Searching crystals of three elements for a chosen band gap

We search 12 crystals of three elements for a band gap of 1.04 eV, within 0.10 eV. Candidates are calculated one by one with HSE06 in VASP 6.6.1. All crystal structures had been relaxed with r2SCAN before these calculations.

We already have the mean atomic mass for all candidates. The table lists it.

```
candidate,structure,mean atomic mass (u)
NbCuO3,R-3c,41
In8P7N,P3m1,72
HgZnTe2,P-4m2,130
K3AuGe4,Pmmn,76
Cd3HgSe4,Pc,107
In5Sb3As2,R3m,109
AlGa2P3,P3m1,43
ZnSiAs2,Ama2,61
Al4GaSb5,I-4,79
B6AsP5,Cm,25
Mg2SeS,P3m1,40
TaVO5,P-1,45
```

In crystals of three elements, a higher mean atomic mass tends to come with a smaller band gap. Earlier results show this, and it steers the next pick.

Starting with AlGa2P3, we obtain 2.27 eV.

We need to come down, so we choose K3AuGe4, whose mean atomic mass is higher, at 76 u. This gives 1.29 eV.

A linear estimate from the last two points gives a mean atomic mass of about 84 u. Of those left, Al4GaSb5 comes nearest, with 79 u. It gives 1.68 eV.

Al4GaSb5 breaks the rule, since its result moved away from the target. The mean atomic mass alone does not decide. We continue. We need to come down, so we choose Cd3HgSe4, whose mean atomic mass is higher, at 107 u. This gives 1.09 eV.

That matches the target of 1.04 eV. The search ends here.